## Which pressure gives SiO2 (I4/mmm) the required volume per atom

PBEsol calculations in VASP locate the pressure that gives SiO2 (I4/mmm) a volume per atom of 16.6 Å³, within 0.1 Å³. We can run calculations only at 0, 3, 6, 9 and 12 GPa.

A first calculation at 3 GPa returns 17.3 Å³.
The current result is too high, and pressure lowers the volume per atom. The search therefore tries 9 GPa next and obtains 16.6 Å³.
The result lies within the tolerance, which ends the search after two runs.